## Looking for the right transverse speed of sound among crystals that contain phosphorus

Here the goal is a transverse speed of sound of 3.797 km/s, to within 0.070 km/s, and the candidates are 12 crystals that contain phosphorus. Using PET-MAD-S 1.6 in UPET, we calculate them one at a time. We can start from earlier results, which give the following values of volume per atom for the candidates.

| candidate | volume per atom (Å³) |
|---|---|
| Al5GaP2N4 (P3m1) | 13.2 |
| Ga5SbAs3P (Cm) | 23.4 |
| Ta2Nb2P3N (C2) | 14.7 |
| Ga2PN (P-4m2) | 15.5 |
| Ca12AsP3N4 (Pm) | 20.9 |
| Al3In2Sb2P3 (Cm) | 25.9 |
| Ca3Ag3As2P (P-62m) | 20.9 |
| TaNb5P6 (Cm) | 15.9 |
| In5SbP4 (Imm2) | 27.3 |
| AlGa2P2N (Cm) | 16.8 |
| AlInP2 (Cm) | 23.0 |
| Ag4PbP10 (R3m) | 21.4 |

The choice is guided by a pattern seen earlier in crystals that contain phosphorus. Those whose volume per atom is larger mostly have a lower transverse speed of sound. TaNb5P6 goes first, and its transverse speed of sound comes out at 3.692 km/s. The result is below the target, so we turn to a crystal with a smaller volume per atom, namely Ga2PN (15.5 Å³), which gives 3.775 km/s. This crystal fits the target of 3.797 km/s, and the search ends here.